Screening crystals that contain lithium by maximum zone-centre phonon frequency without LO shift

Our aim was to identify, among 10 crystals that contain lithium, a crystal with a maximum zone-centre phonon frequency without LO shift of 737.93 cm⁻¹ to within 20.00 cm⁻¹. Each candidate's maximum zone-centre phonon frequency without LO shift was calculated in turn with PET-MAD-S 1.6 in UPET.

As a starting point, the mean nearest-neighbour distance of each candidate, obtained in earlier calculations, is given in the table below.

```
candidate            mean nearest-neighbour distance (Å)
LiY2Zn8In (Pmmm)                                  2.6570
LiGaSe2 (I-42d)                                   2.4500
LiMgAuSn (F-43m)                                  2.8628
K5LiSe3 (P-62m)                                   2.9328
Li2MgSn (Heusler)                                 2.8659
CsRbLiInCl6 (F-43m)                               2.7544
CsLiCrO4 (F-43m)                                  1.9178
LiPbN (P4_2/mmc)                                  2.1363
Li6AlPb5 (P3m1)                                   2.9651
Li4IN (R-3m)                                      2.1605
```

Among crystals that contain lithium, a larger mean nearest-neighbour distance has generally gone together with a lower maximum zone-centre phonon frequency without LO shift in earlier results, so the search was steered accordingly.

The search opened with Li6AlPb5, which gave 302.87 cm⁻¹. This is too low, so we turned next to a crystal with a smaller mean nearest-neighbour distance, namely Li4IN, whose mean nearest-neighbour distance is 2.1605 Å. It gave 660.22 cm⁻¹. The last two results, joined by a straight line, suggest a mean nearest-neighbour distance of about 1.9855 Å. The nearest remaining candidate is CsLiCrO4 (1.9178 Å), for which we found 914.38 cm⁻¹. A linear estimate from the latest two points places the target at a mean nearest-neighbour distance of about 2.0863 Å, and LiPbN, whose mean nearest-neighbour distance of 2.1363 Å is closest among those left, gave 730.20 cm⁻¹. This is the crystal that was sought, so the search ended here after four runs.